## Searching crystals of space group Cmmm for a target maximum zone-centre phonon frequency without LO shift

We are looking among 12 crystals of space group Cmmm for one with a maximum zone-centre phonon frequency without LO shift of 608 cm⁻¹, give or take 20 cm⁻¹. Candidates are calculated one by one with SevenNet-0 in SevenNet 0.13.0.

The mean nearest-neighbour distance for each candidate is already known from earlier calculations:

<table>
<tr><th>candidate</th><th>mean nearest-neighbour distance (Å)</th></tr>
<tr><td>FeCoNi6</td><td>2.4831</td></tr>
<tr><td>Nb3VO8</td><td>2.0278</td></tr>
<tr><td>La2Al3BiO9</td><td>2.0519</td></tr>
<tr><td>Sr2Br2O</td><td>2.8212</td></tr>
<tr><td>TiGeSe4</td><td>2.5295</td></tr>
<tr><td>V5Au</td><td>2.5168</td></tr>
<tr><td>MgTa2O6</td><td>1.9669</td></tr>
<tr><td>NbSnO4</td><td>2.0680</td></tr>
<tr><td>NbAsO4</td><td>2.0423</td></tr>
<tr><td>ZrNb2Pb3O9</td><td>2.2006</td></tr>
<tr><td>Ru3PbO8</td><td>1.9925</td></tr>
<tr><td>FeNi6Cu</td><td>2.4898</td></tr>
</table>

Earlier results for crystals of space group Cmmm show that a larger mean nearest-neighbour distance mostly goes with a lower maximum zone-centre phonon frequency without LO shift. We use that to guide the choice.

1. Starting with Nb3VO8, we get a maximum zone-centre phonon frequency without LO shift of 630 cm⁻¹.
2. The result is above target, so a larger mean nearest-neighbour distance is called for. La2Al3BiO9 has 2.0519 Å and comes out at 733 cm⁻¹.
3. The result for La2Al3BiO9 goes the opposite way from what the rule of thumb suggests. Clearly more than mean nearest-neighbour distance is at play here. We keep going. Since the value is too high, we try NbSnO4, which has a larger mean nearest-neighbour distance of 2.0680 Å. Result: 653 cm⁻¹.
4. That is too high, so we move to a crystal with a larger mean nearest-neighbour distance: ZrNb2Pb3O9, at 2.2006 Å. It gives 609 cm⁻¹.

The search is done, since this crystal is the match. Total: four runs.